The aim is to locate the uniaxial strain along x for which the volume per atom of Re (hcp) comes to 14.11 Å³ within 0.03 Å³, using PBEsol in the unnamed plane-wave code. Keep in mind that the available settings are limited to -3, -2.5, -2, -1.5, -1, -0.5, 0, +0.5, +1, +1.5, +2, +2.5 and +3 %.

The search begins at 0 %, which gives 14.56 Å³. The value so far is too high, and since stretching a crystal usually gives it more volume, the next setting to try is −2.5 %, which gives 14.20 Å³. A linear estimate from the last two results points to roughly −3.12 %. Running at −3 %, the nearest setting to that, gives 14.12 Å³. This is close enough to the target of 14.11 Å³, and the search ends after three runs.